# Finding the share of Zr replaced by V at which ZrWSi (P-62m) reaches a given lattice parameter c

Here it is shown how the share of Zr replaced by V can be found at which the lattice parameter c of ZrWSi (P-62m) equals 3.235 Å to within 0.020 Å. Each run is a calculation with PBEsol in VASP. Runs are restricted to a fixed set of settings, namely 0, 33.3, 66.7 and 100 %.

First, the calculation is run at 100 %, giving 3.102 Å.

The search was started at an extreme setting, and the result came out too low. Only one direction is left open. With 33.3 %, the next run yields 3.350 Å.

The next setting is found with a straight line through the last two runs, which meets the target at about 64 %. At 66.7 %, the nearest setting available, a value of 3.233 Å is obtained.

The difference from the target, 3.235 Å, is now within the tolerance, so the search can be ended.